Zr3HfO8 (I-42m): the biaxial strain in the (100) plane required for a given density

It was to be found at which biaxial strain in the (100) plane the density of Zr3HfO8 (I-42m) comes to 7.035 g/cm³, within 0.020 g/cm³. For this, calculations were run with r2SCAN in VASP. Only -0.75, 0, +0.75 and +1.5 % are available as settings for these runs.

First, a run at 0 % was made, giving 7.158 g/cm³. So far the value is too high. The next setting, +0.75 %, was picked on the side indicated by the fact that stretching a crystal usually lowers its density, and it gave 7.073 g/cm³. This moved toward the target but not far enough, and the next run was made further on, at +1.5 %. It gave 6.990 g/cm³. No setting was found that meets the tolerance. The target of 7.035 g/cm³ lies between the results for the neighbouring settings +0.75 % and +1.5 %, but neither is close enough. The closest is +0.75 %, with 7.073 g/cm³. A straight line between the two results reaches the target at about +1.09 %.